### Mean nearest-neighbour distance of HfSiSn2O8 (Cmm2) as a function of strain along [010] under uniaxial stress

Target: a mean nearest-neighbour distance of 1.9063 Å ± 0.0005 Å for HfSiSn2O8 (Cmm2), by adjusting the strain along [010] under uniaxial stress. Calculations: PBEsol, VASP 6.6.1. Settings available for runs: -2.25, -1.5, -0.75 and 0 %. Intermediate values are not covered.

The first run, at 0 %, gives 1.9089 Å.

The value so far is too high. Since stretching a crystal usually moves its atoms apart, the next setting is -1.5 %, which gives 1.9038 Å.

From a linear estimate the target lies at about -0.76 %. Running at the nearest setting, -0.75 %, yields 1.9066 Å.

This meets the target of 1.9063 Å within tolerance, and the search ends after three runs in total.